We want to know the biaxial strain in the (001) plane for which the band gap of Pb2SeS (P4/nmm) comes to 0.847 eV within 0.010 eV. Calculations with GLLB-SC, carried out in GPAW, will tell us. The crystal structures used here had been relaxed beforehand with r2SCAN. The set of possible settings is fixed: runs can be made at -1.5, -0.75, 0 and +0.75 %, but not at any other value.

At 0 %, where we start, the calculation gives 1.019 eV.

Because the result is too high and a single run says nothing about the direction, we add a run at -0.75 %. The result is 0.937 eV.

If we draw a straight line through the two most recent results, it meets the target near -1.57 %. We therefore run at -1.5 %, the closest setting we can use, and get 0.848 eV.

Since the value now falls within the tolerance, no further runs are needed, and the search finishes after three runs.